## The strain along [001] under uniaxial stress at which BaCl2 (fluorite) attains a specified mean nearest-neighbour distance

At which strain along [001] under uniaxial stress does the mean nearest-neighbour distance of BaCl2 (fluorite) reach 3.1940 Å, within 0.0008 Å? This is determined here through PBE calculations in VASP 6.6.1. Only the settings -1.5, -0.75, 0, +0.75 and +1.5 % are accessible to the calculations.

A first calculation is made at 0 %, with the result 3.1919 Å.

At this stage the result is too low. It is known that stretching a crystal usually moves its atoms apart. The search therefore moves to +0.75 %, where the value is 3.1958 Å. The search ends without a suitable setting. Settings 0 % and +0.75 % are adjacent and bracket the target of 3.1940 Å, but both results fall outside the tolerance. Of the two, +0.75 % comes closest, at 3.1958 Å. A straight line between them would meet the target near +0.40 %.